The aim is to find the biaxial strain in the (001) plane at which NbC (rock salt) has a volume per atom of 11.28 Å³ to within 0.02 Å³. Each run is a SevenNet-0 calculation in SevenNet. Runs are restricted to -0.8, 0, +0.8 and +1.6 %, with no intermediate settings possible.

We start at 0 % and obtain 11.43 Å³. The search moves to -0.8 %, because the value is too high and stretching a crystal usually gives it more volume. The result there is 11.29 Å³. This is within the tolerance, so the search ends after two runs.